The aim is to identify, among 9 crystals that contain iron, a crystal whose net spin moment per atom is 0.41 μB within 0.07 μB. Calculations with PBEsol in SIESTA 5.4.2 are performed on one candidate at a time. Prior to these calculations, the structures were relaxed with PBE.

For each candidate the density of states near the Fermi level is known from prior calculations, as set out below.

```json
[
  {"candidate": "Fe4Co3Pt", "structure": "P4/mmm", "DOS within 0.2 eV of the Fermi level (states/eV per atom)": 0.9},
  {"candidate": "Li2CrFeO4", "structure": "I-4m2", "DOS within 0.2 eV of the Fermi level (states/eV per atom)": 0.5},
  {"candidate": "FeNi", "structure": "P3m1", "DOS within 0.2 eV of the Fermi level (states/eV per atom)": 0.9},
  {"candidate": "Fe4CoNi4Pt", "structure": "Pm", "DOS within 0.2 eV of the Fermi level (states/eV per atom)": 0.8},
  {"candidate": "FeMoB2", "structure": "I4_1md", "DOS within 0.2 eV of the Fermi level (states/eV per atom)": 0.4},
  {"candidate": "MnFeCoPt", "structure": "Pmmm", "DOS within 0.2 eV of the Fermi level (states/eV per atom)": 0.8},
  {"candidate": "FeSnBi2O6", "structure": "Cm", "DOS within 0.2 eV of the Fermi level (states/eV per atom)": 0.3},
  {"candidate": "LaYFe2O6", "structure": "P4/mmm", "DOS within 0.2 eV of the Fermi level (states/eV per atom)": 0.5},
  {"candidate": "MnFeNi6", "structure": "P4/mmm", "DOS within 0.2 eV of the Fermi level (states/eV per atom)": 0.8}
]
```

For crystals that contain iron, the density of states near the Fermi level and the net spin moment per atom have been found to rise together in most cases, which informs the selection of the next candidate.

For Fe4CoNi4Pt, the first candidate, the net spin moment per atom is found to be 1.55 μB. As the result is too high, FeMoB2 is chosen next, its density of states near the Fermi level of 0.4 states/eV per atom being lower. It produces 0.44 μB. With this value the search is complete, as this crystal meets the requirement.